Target: a strain normal to the plane of -0.9 % ± 0.2 % for Ti4NbN5 (I4/m). Setting varied: biaxial strain in the (001) plane. Method: PET-OMat-S, run in UPET 0.3.1. The accessible settings are limited to -3, -1.5, +1.5 and +3 %.

Starting at -1.5 %, the result is 0.8 %. +1.5 % is chosen next, because the value is too high and a crystal that is stretched in a plane usually gets thinner across it. It gives -0.8 %. This lies within the tolerance of the target, so no further run is needed. Total: two runs.